Here 11 crystals of space group I-42m are checked one at a time for a volume per atom of 23.641 Å³, to within 0.700 Å³, using SevenNet-l3i5 in SevenNet.

The table below gives the mean atomic mass of each candidate, which is known beforehand.

```
candidate    mean atomic mass (u)
SrSn2PbO6                      63
Fe2Co5NiPt8                   127
SrCaSn2O6                      46
SrCaPb2O6                      64
Sc2ZrPbO6                      48
SrSc2ZrO6                      36
FeCu2SnSe4                     77
MgZn2HgTe4                    108
LaScAl2O6                      33
BaHfAl2O6                      47
AlGa3Sb4                       90
```

For crystals of space group I-42m, the mean atomic mass and the volume per atom have mostly risen together in earlier results. So we pick candidates with that in mind. Candidate one is BaHfAl2O6, which gives 10.961 Å³. The last result sits below the target. Next comes AlGa3Sb4, with its higher mean atomic mass of 90 u, and it gives 29.694 Å³. By a linear estimate, the target needs a mean atomic mass of about 76 u. Among the remaining crystals, FeCu2SnSe4 is closest at 77 u. Its result is 23.501 Å³. This is the crystal we were looking for, so the search stops here.